**Screening crystals of space group Cm that contain nitrogen for a given minimum direct gap**

Using VASP with LAK, we calculate the minimum direct gap of one candidate at a time until one of the 11 crystals of space group Cm that contain nitrogen comes within 0.100 eV of 0.924 eV. Keep in mind that the structures were not relaxed with the same method: the relaxation was done with PBE.

To guide the search we use the mean atomic mass, already known for each candidate and listed below.

| candidate | mean atomic mass (u) |
|---|---|
| AlBN2 | 16.45 |
| Al5GaN6 | 24.06 |
| Al4Ga4P7N | 38.60 |
| B5AsP2N2 | 21.89 |
| HfGeSn2N4 | 68.07 |
| AlGa5N6 | 38.30 |
| AlB2N3 | 15.10 |
| AlGa5P2N4 | 41.13 |
| Al2B3N5 | 15.64 |
| InAlN2 | 42.45 |
| GaInN2 | 53.14 |

Earlier results for crystals of space group Cm that contain nitrogen show that those with a higher mean atomic mass mostly have a smaller minimum direct gap. We use this to guide the choice. The search starts at AlBN2, and the minimum direct gap we obtain is 4.330 eV. The result is above the target, so the next candidate should have a higher mean atomic mass. We take GaInN2, whose mean atomic mass is 53.14 u, and get 1.009 eV. This crystal is the one we were looking for, since its result lies within the tolerance of the target.